**Finding the biaxial strain in the (010) plane that gives Hf2Ti3C2N3 (Cm) a chosen density**

This section searches for the biaxial strain in the (010) plane that gives Hf2Ti3C2N3 (Cm) a density of 9.199 g/cm³, within 0.030 g/cm³, using PBEsol in Quantum ESPRESSO. Calculations are available only at the following settings: -4.5, -3, -1.5 and 0 %.

We start at -3 % and obtain 9.378 g/cm³.

The current value is too high. Since stretching a crystal usually lowers its density, the next setting has to lie on the side that corrects this, which is -1.5 %. It gives 9.178 g/cm³.

With that, the target is reached within the tolerance and the workflow stops.

If one interpolates between the runs, 9.199 g/cm³ itself falls at about -1.66 %.